What biaxial strain in the (0001) plane gives MgGeN2 (R-3m) the refractive index we want?

The question here is which biaxial strain in the (0001) plane brings the refractive index of MgGeN2 (R-3m) to 2.446, within 0.005. We answer it with PBEsol calculations in VASP. The choice is limited to the settings that can actually be calculated, namely -2, -1, 0, +1 and +2 %.

The search opens at 0 %, with a result of 2.495.

The value is above the target, and it is not yet clear which way the setting should change. At -1 % the result is 2.470.

The last two runs, joined by a straight line, reach the target at roughly -2.0 %. So the next run is at -2 %, the nearest setting available, giving 2.446.

This meets the target of 2.446 within the tolerance, so no further runs are needed. In all, the search took three runs.

Here is the full list of runs, set out in the order in which they were made.

| strain (%) | long-wavelength refractive index |
|---|---|
| 0 | 2.495 |
| -1 | 2.470 |
| -2 | 2.446 |